At which strain along [001] under uniaxial stress does the density of LaYAl2O6 (Imm2) reach 5.874 g/cm³, within 0.005 g/cm³? We answer this with calculations using SevenNet-0 in SevenNet 0.13.0. For this question, the runs are limited to -4.5, -3, -1.5 and 0 %. Other settings cannot be computed here.

We start at 0 % and get 5.801 g/cm³.
Our result is too low, so we need to move the setting. We know that stretching a crystal usually lowers its density. That points us to -1.5 %, which gives 5.837 g/cm³.
A linear estimate based on the last two runs points to about -3.0 %. At -3 %, the nearest available setting, the result is 5.873 g/cm³.
Good, that lies within the tolerance of the target value. The search ends here.